A search among crystals that contain gallium for a given maximum zone-centre phonon frequency without LO shift

To find a crystal among 13 crystals that contain gallium whose maximum zone-centre phonon frequency without LO shift equals 247.09 cm⁻¹ within 20.00 cm⁻¹, we calculated the maximum zone-centre phonon frequency without LO shift candidate by candidate using r2SCAN in the unnamed plane-wave code.

Values of the mean nearest-neighbour distance for all candidates are available from earlier calculations and are listed below.

```
candidate,structure,mean nearest-neighbour distance (Å)
LaGaRu,P4/nmm,2.70
Sc2Ga2InN5,C2/m,2.15
Ga2S3,Cc,2.25
Al3GaInP5,R3m,2.38
GaInSbP,P3m1,2.57
Al3Ga2InAs6,P3m1,2.47
Ga2SbAs,Pmn2_1,2.50
AlGa2In3As6,P3m1,2.52
Ga2In3N5,Imm2,2.02
Ba2TaGaO6,Fm-3m,2.17
Ga3AlAs4,R3m,2.45
GaIn6P7,R3m,2.51
Al2GaInSb4,P3m1,2.69
```

The choice of candidates was guided by earlier results for crystals that contain gallium, in which a larger mean nearest-neighbour distance mostly goes together with a lower maximum zone-centre phonon frequency without LO shift. We began with Al3GaInP5, for which the calculation yields 469.83 cm⁻¹. As the value lies above the target, the search continued with LaGaRu, which has a larger mean nearest-neighbour distance of 2.70 Å and gives 228.83 cm⁻¹. Its value matches the target of 247.09 cm⁻¹ within the tolerance, so this is the crystal that was sought.